C (diamond): reaching a target band gap by varying the strain along [001] under uniaxial stress

Question: at which strain along [001] under uniaxial stress does the band gap of C (diamond) reach 4.88 eV, within 0.04 eV? Calculations with G0W0@PBEsol in VASP 6.6.1 answer it. Relaxation of the structures was done earlier, with PBE. Runs are available only at -3, -2, -1 and 0 %.

Starting at 0 % gives 5.43 eV. The first run used the setting at the end of the range, and its value was too high. Only settings on one side remain. The next run uses -1 % and gives 5.16 eV. A straight line through the last two runs reaches the target at about -2.0 %. The nearest setting available is -2 %. It gives 4.87 eV. This meets the target of 4.88 eV. No further runs.